Question: which of 11 crystals that contain manganese reaches a net spin moment per atom of 1.35 μB, within 0.06 μB? I compute candidates one by one using LDA in CP2K. All calculations start from structures relaxed with PBEsol. Earlier calculations supply the following densities of states near the Fermi level for the candidates.

\begin{tabular}{lrr}
\hline
candidate & structure & DOS within 0.2 eV of the Fermi level (states/eV per atom) \\
\hline
La2TiMnS6 & Fm-3m & 0.365 \\
MnGa & P4/mmm & 0.468 \\
MnTe & NiAs type & 0.299 \\
MnGa4 & Im-3m & 0.438 \\
MnFe & CsCl type & 1.067 \\
MnFe2Ni3 & P2/m & 0.959 \\
MnCoNi2 & Pmmm & 1.123 \\
La2MnNiS6 & Fm-3m & 0.363 \\
Mn2CdSi & P4/mmm & 0.620 \\
Mn3Co3Si2 & P-4m2 & 1.013 \\
Mn3CuAs2 & P4mm & 0.675 \\
\hline
\end{tabular}

Within crystals that contain manganese, earlier results link a higher density of states near the Fermi level to a larger net spin moment per atom in most cases. I let this steer the search.

My first run is for Mn3Co3Si2. The net spin moment per atom is 1.12 μB.

That is too low, so I turn to a crystal with a higher density of states near the Fermi level: MnCoNi2, at 1.123 states/eV per atom. It gives 1.39 μB.

It matches the target of 1.35 μB, and I stop after two runs.